Worked solution: a target formation energy among crystals of space group Im-3m

Question: which of these 13 crystals of space group Im-3m reaches a formation energy of −2.015 eV/atom, within 0.090 eV/atom? I answer it by calculating candidates one by one with PBE+U in VASP 6.6.1. The mean atomic mass of each candidate is already known and listed below.

| candidate | mean atomic mass (u) |
|---|---|
| Na4NiCu3F12 | 28.46 |
| Eu6Al4Pt13 | 154.60 |
| AlCo3F12 | 26.98 |
| Eu4Ir7As6 | 141.35 |
| Mn3NF12 | 25.42 |
| Gd4Os7Ge6 | 140.96 |
| Ni3NF12 | 26.13 |
| Gd3Ga2Ni6 | 87.58 |
| Gd4RhIr6Ge6 | 136.53 |
| Gd3Co6Ge2 | 88.24 |
| Gd3Mg2Ni6 | 79.32 |
| Gd4Ga12Ir | 97.52 |
| Na4Mn3ZnF12 | 27.51 |

Earlier results for crystals of space group Im-3m show that those with a higher mean atomic mass mostly have a higher formation energy. I use this to choose the next candidate.

1. I begin with Ni3NF12 and get a formation energy of −1.317 eV/atom.
2. Too high. I move to a lower mean atomic mass and choose Mn3NF12 (25.42 u), which gives −1.979 eV/atom.

This crystal meets the requirement, and the search ends.